# Finding the share of La replaced by Y at which LaS (rock salt) reached a chosen volume per atom

The aim of this part was to find the share of La replaced by Y at which the volume per atom of LaS (rock salt) reached 21.058 Å³, within 0.200 Å³. To answer this, calculations were run with PBE in Quantum ESPRESSO 7.5. For this question, the available settings were 0, 33.3, 66.7 and 100 %, and each run used one of these values.

The search began at 0 %, with a result of 25.445 Å³. The value from the first run was too high, and that run had been made at one end of the range of settings. This left only settings on one side, and of these 33.3 % was run next, giving 23.984 Å³.

The last two runs, joined by a straight line, pointed to about 100 %. Since the nearest available setting was 100 %, the run was made there. It gave 21.103 Å³. This met the target of 21.058 Å³ within the tolerance, so the search was complete.